For MgO (rock salt), we want a density of 3.814 g/cm³ (within 0.060 g/cm³) and ask which share of O replaced by Se gives it. Calculations with LAK in VASP were used to find out. The calculations could be done at 0, 25, 75 and 100 % only.

The run at 0 % comes out at 3.611 g/cm³. The value from the first run, at the extreme setting, was too low. With only one direction left to go, we moved on to 25 %. This run gave 3.691 g/cm³. A linear estimate based on the last two runs gives about 63 %. We ran 75 %, as close to that as possible, and obtained 3.966 g/cm³. In the end no setting worked. The settings 25 % and 75 % are neighbours, and 3.814 g/cm³ falls between their results, yet both miss the tolerance. The nearest is 25 %, giving 3.691 g/cm³, and a linear interpolation puts the target at roughly 47 %.

For reference, the following table collects every run described above in the order they were done.

```
share replaced (%)	density (g/cm³)
0	3.611
25	3.691
75	3.966
```